This entry searches 10 crystals that contain silver for one with a minimum direct gap of 1.62 eV, allowing 0.04 eV. I calculate candidates in turn with optB88-vdW, using VASP 6.6.1. Before these calculations, all structures were relaxed with r2SCAN. The following table gives the known mean atomic mass for every candidate.

```
candidate   structure  mean atomic mass (u)
GaInAg2S4         I-4                  66.1
AlAgSnTe4         I-4                 109.1
Ag2GePbSe4       Ama2                 101.4
Ca2GaAgTe4      I-42m                  96.0
Ag2GePbTe4       Ama2                 125.7
Ag6AsPS6           R3                  67.5
Ag2GePbS4        Ama2                  78.0
K2AgSbCl6       Fm-3m                  52.1
Rb2InAgF6       Fm-3m                  50.8
Ag2GePbO4        Ama2                  69.9
```

For crystals that contain silver, those whose mean atomic mass is higher have mostly had a minimum direct gap that is smaller, according to earlier results. That guides which candidate comes next.

First candidate: Ag2GePbS4, with a minimum direct gap of 1.49 eV.

The result is below the target. I turn to a crystal with a lower mean atomic mass, Ag2GePbO4 (69.9 u), which gives 1.60 eV.

The search is complete after two runs, since this crystal is the one that was looked for.